Using SIESTA with PBE, runs for CaOsSeO2 (P4/mmm) at different values of pressure are made until the change in volume per atom comes within 0.3 % of -7.5 %. We can run at 3, 6, 9 and 12 GPa, with nothing in between.

Run 1, at 12 GPa, comes out at -9.6 %. Undershoot on run one, taken at the limit of the settings. Moving inward to 6 GPa, the value is -5.2 %. Fitting a straight line to the last pair of runs points to about 9.1 GPa. At 9 GPa, the nearest setting on offer, the result is -7.5 %. That is within tolerance, so the search stops here.